This section describes a search over 9 crystals that contain sulfur. The target is an effective electron mass of 0.097 mₑ, with a tolerance of 0.010 mₑ, and each effective electron mass is computed with PBE+D4 in CP2K, one candidate at a time. Structural relaxation was done beforehand with PBE+D3(BJ).

The table below gives the band gap for each candidate, taken from earlier calculations.

| candidate | structure | band gap (eV) |
|---|---|---|
| BiSbS2Br2 | Pmn2_1 | 1.68 |
| GaInSeS | R3m | 0.55 |
| Bi3SbS4Br4 | Pm | 1.72 |
| Ga3InSe2S2 | P3m1 | 0.93 |
| BiSb3S4Br4 | Pm | 1.57 |
| As4Se3S3 | Cm | 0.75 |
| GaIn3Se3S | P3m1 | 0.46 |
| In3Se2S | Cm | 0.42 |
| Sb2SeSI2 | Pmn2_1 | 1.39 |

To choose among the candidates, we relied on a trend seen in earlier results for crystals that contain sulfur: a larger band gap mostly comes with a larger effective electron mass.

The first candidate is GaInSeS, and its effective electron mass comes out as 0.126 mₑ.

Since the value is too high, the next choice is In3Se2S, with a smaller band gap of 0.42 eV. Its result is 0.085 mₑ.

A straight-line estimate through the latest two results gives a band gap of about 0.46 eV. Of the candidates not yet calculated, GaIn3Se3S lies nearest, at 0.46 eV, and yields 0.092 mₑ.

This is within the tolerance of the target value, so this crystal is the one we wanted and no further candidates need to be checked.